Memo: which of the sheets that contain sulfur meets the wanted interlayer binding energy

I want to find which of the 9 sheets that contain sulfur reaches an interlayer binding energy of 0.510 J/m², within 0.010 J/m². To answer this I calculate one candidate at a time with PBE+D3(BJ) in VASP 6.6.1.

From earlier calculations I already have the layer spacing of every candidate. They are listed here.

```
candidate	form	layer spacing (Å)
PtSeS	turned 180°, S over Pt	5.197
TaS2	parallel, S over Ta	5.970
HfS2	parallel, S over S	6.326
HfTeS	parallel, S over S	6.268
ScGaS3	turned 180°, S over a deeper S	8.957
GaSbSe2S	parallel, Se over S	9.881
Ta2SiS2	turned 180°, S over S	9.197
TiS2	parallel, S over S	6.135
Sb2TeSeS	parallel, Te over Sb	9.779
```

Earlier results for sheets that contain sulfur show that those with a larger layer spacing mostly have a lower interlayer binding energy. This relation guides the choice among the candidates. For HfS2, the first candidate, I get 0.262 J/m². Below the target, so next comes PtSeS, whose layer spacing is smaller at 5.197 Å. It gives 0.505 J/m². That matches the target of 0.510 J/m², and the search ends after two runs.